We search for the pressure that sets the density of MgGeAs2 (I-42d) to 4.46 g/cm³ within 0.01 g/cm³. Each run uses LDA in VASP. Calculations are available only at 0, 1.5, 3 and 4.5 GPa.

Our first run uses 0 GPa and returns 4.26 g/cm³. The result to date is too low. The next step follows from the fact that pressure raises the density. Setting 1.5 GPa gives 4.36 g/cm³. We draw a straight line through the last two results. It reaches the target at about 3.0 GPa. At 3 GPa, the nearest option, we obtain 4.46 g/cm³. The search is complete after three runs, as this result lies within the tolerance.

A complete list of runs, in order of execution, follows.

```
pressure (GPa)  density (g/cm³)
0                          4.26
1.5                        4.36
3                          4.46
```